Out of 10 crystals of three elements, we want the one with a minimum direct gap of 1.793 eV, within 0.100 eV. Candidates are calculated in turn with HSE06, using the unnamed plane-wave code. The table shows the formation energy of every candidate, taken from earlier calculations.

```
candidate     structure  formation energy (eV/atom)
ScVO4            I4_1/a                     -2.9734
TiSnO4           I4_1md                     -2.3963
CuInS2            I-42d                     -0.6429
SrGeF6            Fm-3m                     -3.2112
PbSeS            P4/mbm                     -0.3329
MgHfN2         I4_1/amd                     -1.5355
ZnHgSe2          Pna2_1                     -0.5849
HfCdO3              R-3                     -2.5907
TiNiGe     half-Heusler                     -0.7705
CsGeBr3            Pnma                     -1.1951
```

We can use what is known for crystals of three elements. In earlier results, those with a higher formation energy mostly had a smaller minimum direct gap, so that is how we pick.

1. We start with ZnHgSe2: 1.010 eV.
2. Below the target, so a lower formation energy is next: TiNiGe with -0.7705 eV/atom. Result: 1.856 eV.

TiNiGe gives 1.856 eV, close enough to 1.793 eV, and we stop after two runs.